This part looks for the biaxial strain in the (110) plane that gives SrTiO3 (cubic perovskite) a mean nearest-neighbour distance of 2.068 Å, within 0.003 Å. All runs use MACE-MPA-0+D3(BJ) in MACE 0.3.16. We can only run the calculation at -3.6, -2.4, -1.2 and 0 %.

We start at 0 %, which gives 2.121 Å.

With the value too high at this point, the physics helps: stretching a crystal usually moves its atoms apart. Following that, the next setting is −1.2 %, which gave 2.103 Å.

A straight line through the last two runs reaches the target at about −3.5 %. The nearest available setting is −3.6 %, which gives 2.068 Å.

This is close enough to the target of 2.068 Å, and the search ends after three runs.